# NaBiS2 (P4/mmm): the pressure required for a given density

The pressure at which the density of NaBiS2 (P4/mmm) reaches 5.806 g/cm³, within 0.020 g/cm³, was determined by calculations with PBEsol in VASP 6.6.1. The settings at which runs are possible are limited to 0, 1, 2, 3 and 4 GPa.

The search was started at 0 GPa, where 5.495 g/cm³ was obtained. It is known that pressure raises the density. With the current value too low, the search was therefore moved to 2 GPa, where 5.663 g/cm³ was found. A straight line through the last two results gives about 3.7 GPa for the target. The nearest available setting is 4 GPa, which gave 5.816 g/cm³. The target of 5.806 g/cm³ is met within the tolerance, so no further runs were needed.